Finding the biaxial strain in the (001) plane that gives La2ScInO6 (P2_1/c) a chosen in-plane stress

The question is this. At what biaxial strain in the (001) plane does the in-plane stress of La2ScInO6 (P2_1/c) reach 5.9 GPa, within 0.6 GPa? We answer it with PBEsol calculations in the unnamed plane-wave code. Runs are only possible at -2.4, -1.2, +1.2 and +2.4 %.

To begin, we take -2.4 %. This yields -6.8 GPa. The current value is too low. It is known that more stretching needs more tensile stress. This points towards +1.2 %, which gives 3.2 GPa. From the last two runs, a linear estimate gives roughly +2.2 %. The closest setting we can use is +2.4 %. There the value is 6.1 GPa. That is close enough to 5.9 GPa. The search stops after three runs.